The question was which of these 15 crystals that contain silicon has a Young's modulus of 136.9 GPa, give or take 10.0 GPa. I ran the candidates one by one with PET-OMAD-S in UPET. These are the formation energies from earlier calculations, one per candidate.

```
candidate           formation energy (eV/atom)
TaPtSi2 (Pmn2_1)                        −0.453
Si8GeSn3 (Cm)                            0.110
TiWSiGe (Pmm2)                          −0.272
Mg2SiGeN4 (Pc)                          −1.001
TiTa2NbSi4 (Pmm2)                       −0.438
Si9Pb (Imm2)                             0.121
NbWSi4 (C2/m)                           −0.510
Nb2WMoSi8 (Cmm2)                        −0.540
ZrTaSi2 (Pmc2_1)                        −0.768
YNbBe2SiGe (P-3m1)                      −0.575
NbWSi4 (P4/mmm)                         −0.509
NaLiSiH6 (F-43m)                        −0.115
Si7GeSn4 (Pm)                            0.103
Si7Ge (P-43m)                            0.004
HfPt3Si4 (Pm)                           −0.629
```

Among crystals that contain silicon, a higher formation energy mostly goes with a lower Young's modulus. That guides the choice here. I started with Mg2SiGeN4, which gave 232.6 GPa. Too high. Next was HfPt3Si4, with a higher formation energy of −0.629 eV/atom. The result was 128.1 GPa. That matches 136.9 GPa within the tolerance. This is the one. It took two runs.